Picking out one of the films that contain hafnium by its minimum direct gap

The aim is to find, among 9 films that contain hafnium, a crystal whose minimum direct gap is 0.60 eV to within 0.10 eV. Each candidate is calculated in turn with r2SCAN using VASP.

For each candidate, the mean nearest-neighbour distance is known from previous calculations and is shown below.

| candidate | crystal structure | film | mean nearest-neighbour distance (Å) |
|---|---|---|---|
| HfSnS4(110) | Imma | 10.4 Å | 2.4470 |
| HfTiS4(010) | Cmmm | 16.8 Å | 2.3793 |
| ZrHfSe4(11-20) | R-3m | 4.9 Å | 2.6171 |
| Y2HfO5(001) | Cmcm | 10.8 Å | 2.0884 |
| Sr2HfSnO6(100) | I4/m | 11.4 Å | 2.1177 |
| K4HfCS6(010) | Imm2 | 5.7 Å | 2.3793 |
| HfSnO4(100) | C2/m | 10.5 Å | 2.0444 |
| MgHf2O5(001) | Cmcm | 5.2 Å | 1.9226 |
| HfSiO4(10-10) | P6_3mc | 5.1 Å | 1.6852 |

In earlier results for films that contain hafnium, those with a larger mean nearest-neighbour distance have mostly had a smaller minimum direct gap, and this guides the choice here. Starting with Y2HfO5(001), the calculation gives 3.80 eV. As the result lies above the target, the search continues with ZrHfSe4(11-20), where the mean nearest-neighbour distance is larger at 2.6171 Å, and obtains 0.59 eV. This is the one we were after, which ends the search after two runs.